### Target minimum direct gap in crystals of four elements: candidate search

The question is which of 11 crystals of four elements reaches a minimum direct gap of 2.1 eV within 0.1 eV. Calculations with LDA in CP2K address one candidate at a time.

Previously calculated formation energies of the candidates are as follows.

```
candidate    structure  formation energy (eV/atom)
Sb2As2Te3S3         Cm                     −0.1100
Sb2TeSeS           R3m                     −0.1712
Y2GaInS6         P-6m2                     −1.3976
ScAl2InO6           Cm                     −2.9804
Al5BPN5           P3m1                     −1.5097
AlGaIn2N4        P-4m2                     −0.6878
Cd4PbTe4Se         R3m                     −0.3145
ZrSi5Ge2C4          R3                      0.0606
In2BrClO2         Pmm2                     −1.5869
Sc2Sb2Te3S3         Cm                     −0.8546
AlBiTeSe2          R3m                     −0.4162
```

Earlier results for crystals of four elements show that those with a higher formation energy mostly have a smaller minimum direct gap. This guides the choice of candidates. The first candidate is AlGaIn2N4, with a minimum direct gap of 0.8 eV. Below target. In2BrClO2, whose formation energy is lower at −1.5869 eV/atom, gives 2.1 eV. In2BrClO2 meets the target of 2.1 eV with 2.1 eV, after two runs.